The question here is which of 10 crystals of three elements has a minimum direct gap of 2.4 eV, within 0.1 eV. The minimum direct gap is calculated one candidate at a time with GLLB-SC in GPAW. The crystal structures used here had been relaxed beforehand with a different method, PBE. Each candidate's mean atomic mass is known in advance and appears in the table below.

```
candidate	structure	mean atomic mass (u)
Ga2CdSe4	I-4	81.11
CdCO3	R-3c	34.48
HfTiO4	Pc	48.39
AlB2N3	Cm	15.10
Ge2SnN4	Imma	45.71
TaNbO5	P2/m	50.55
Zn3CdF8	Pm-3m	38.38
NbNO	I4_1md	40.97
Al2AsP	Cm	39.96
CdBi2S4	I-42d	94.09
```

For crystals of three elements, previous calculations suggest that a higher mean atomic mass usually goes together with a smaller value of the minimum direct gap. The search made use of this trend.

The first candidate is AlB2N3, and its minimum direct gap comes out as 5.7 eV. This is too high, so the next candidate has a higher mean atomic mass: TaNbO5, with 50.55 u. It gives 5.0 eV. Since the result is above the target, a crystal with a higher mean atomic mass is chosen next. This is Ga2CdSe4, whose mean atomic mass is 81.11 u, and it gives 2.4 eV. The result is within the tolerance, which means this crystal is the answer, found after three runs.